**Biaxial strain in the (0001) plane as a means of setting the strain normal to the plane of ZnSiN2 (P3m1)**

We seek the biaxial strain in the (0001) plane at which the strain normal to the plane of ZnSiN2 (P3m1) equals 0.647 % to within 0.090 %. The calculations use PBEsol as implemented in VASP 6.6.1. Runs are limited to -2, -1, +1 and +2 %, and no intermediate settings are available.

The first run, at +1 %, gives −0.450 %. Physically, a crystal that is stretched in a plane usually gets thinner across it. As the value so far is too low, the next run was made with −2 %, which yields 0.918 %. A linear estimate from the last two results places the target near −1.4 %. We therefore run at −1 %, the closest available setting, and obtain 0.454 %. Between the neighbouring settings −2 % and −1 % the result passes the target of 0.647 %, but neither of them falls within the tolerance. Of the two, −1 % comes closest, with 0.454 %. Interpolating linearly, the target would be reached at about −1.4 %.